For MoSe2 (P6_3/mmc), the biaxial strain in the (0001) plane giving a mean nearest-neighbour distance of 2.5165 Å within 0.0010 Å is searched for, using PBE+D3(BJ) as implemented in GPAW 26.7.0. The settings considered here are restricted to -4.5, -3, -1.5 and 0 %.

At 0 %, a value of 2.5256 Å is obtained. It is known that stretching a crystal usually moves its atoms apart. With the current value too high, the calculation was therefore repeated at -1.5 %, which yielded 2.5165 Å. The result is therefore sufficiently close to the target of 2.5165 Å, and no further runs were needed.